One at a time, 12 films with (001) faces are calculated with r2SCAN in the unnamed plane-wave code until one has an electron affinity of 3.68 eV, within 0.10 eV.

Earlier calculations supply the following values of band gap:

| candidate | crystal structure | film | band gap (eV) |
|---|---|---|---|
| Li9Bi2Sb(001) | Immm | 21.0 Å | 0.99 |
| ThGeO4(001) | I4_1/a | 11.5 Å | 4.52 |
| Sr10N5Cl2F3(001) | – | 13 Å, Cl at the surface | 1.50 |
| ZnGeO3(001) | Pnma | 5.0 Å | 2.12 |
| Mg3Zn2O5(001) | Immm | 15.1 Å | 1.81 |
| BaMoO4(001) | I4_1/a | 6.3 Å | 4.43 |
| Si(001) | Cmcm | 6.3 Å, H-capped | 0.95 |
| GaBiO3(001) | Pcca | 14.9 Å | 2.29 |
| NbNiO4(001) | P2/c | 7.5 Å | 0.41 |
| ZrHfO4(001) | P-42_1m | 6.4 Å | 4.55 |
| CdSb(001) | Pbca | 8.7 Å | 0.98 |
| InSb(001) | Pa-3 | 11.9 Å | 0.40 |

Earlier results for films with (001) faces show that those with a larger band gap mostly have lower values of electron affinity. This guides the choice.

First comes Sr10N5Cl2F3(001), which gives 1.78 eV. Too low. Moving to a smaller band gap, the next candidate is InSb(001) (0.40 eV), which yields 4.17 eV. A straight line through the last two results puts the target at a band gap of about 0.63 eV. Of the crystals left, NbNiO4(001) comes nearest (0.41 eV), and it gives 6.85 eV. Moving to NbNiO4(001) took the result away from the target, so the band gap is only a rough guide. The search goes on. Since the value is too high, the next choice is Li9Bi2Sb(001), with a larger band gap of 0.99 eV. The calculation returns 3.06 eV. The last two results, joined by a straight line, suggest a band gap of about 0.90 eV. Among the rest, Si(001) (0.95 eV) is nearest. It gives 3.69 eV. This is the crystal that was looked for, and the search ends.